Calculations with PBEsol in VASP 6.6.1 are used to identify the biaxial strain in its plane that brings the band gap of GaSe (single layer) to 1.581 eV, within 0.030 eV. For this purpose, computations are limited to the values 0, +0.75, +1.5 and +2.25 %.

An initial calculation at +0.75 % yields 1.930 eV.

As the value is too high and the direction of change is not yet known, a second run at 0 % is performed, with a result of 2.106 eV.

A straight line fitted to the last two values meets the target at approximately +2.24 %. The run at +2.25 %, the setting closest to this estimate, returns 1.592 eV.

This value lies within the tolerance, and the search concludes.